The aim of this part of the work was to locate the strain along [010] under uniaxial stress for which the density of Bi2S3 (Pnma) equals 6.896 g/cm³ within a tolerance of 0.005 g/cm³. The calculations were carried out with PET-MAD-S 1.6+D3(BJ) in UPET. Since runs are possible only at -2, -1, 0, +1 and +2 %, the answer is restricted to these values.

An initial calculation at 0 % yields 6.839 g/cm³. It is known that stretching a crystal usually lowers its density. As the current result was too low, this pointed to -1 % as the next setting, and the run there gave 6.865 g/cm³.

Drawing a straight line through the last two points suggests that the target is reached at roughly -2.2 %. At the nearest available setting, -2 %, the calculation yields 6.893 g/cm³. The result is thus within the tolerance, and the search concluded after three runs in total.